**Finding the pressure at which ZrHfGe2O8 (Pmm2) reaches a given minimum direct gap**

Using PBE+D3(BJ) in VASP, we search for the pressure at which the minimum direct gap of ZrHfGe2O8 (Pmm2) lies within 0.01 eV of 1.21 eV. The setting cannot be varied freely here, because results can be obtained at 0, 2, 4 and 8 GPa and at no other values.

Our first run is made at 0 GPa, and it gives 1.08 eV.

The first run sat at the very edge of the available settings, and its value came out too low. That leaves only one direction in which to move, so the next run uses 2 GPa. The result is 1.15 eV.

A linear estimate from the last two points puts the target at roughly 3.7 GPa, so the next run is at 4 GPa, the nearest setting we can use. It yields 1.21 eV.

That is close enough to 1.21 eV to meet the tolerance, and the search is therefore finished.

For reference, every run from this exercise is collected in the following table in the order it was carried out.

| pressure (GPa) | minimum direct gap (eV) |
|---|---|
| 0 | 1.08 |
| 2 | 1.15 |
| 4 | 1.21 |